At which share of S replaced by N does ZnS (zinc blende) reach a lattice parameter a of 5.35 Å, within 0.01 Å? This is determined by calculations with MACE-MPA-0 in MACE 0.3.16. The permitted settings are 0, 6.25, 12.5 and 25 %. No other values can be requested.

The search starts at 6.25 %, which gives 5.40 Å.

This is too high. A single run does not show which direction lowers the value, so a second run is made at 12.5 %. It gives 5.35 Å.

The result matches 5.35 Å within the tolerance. The search ends after two runs.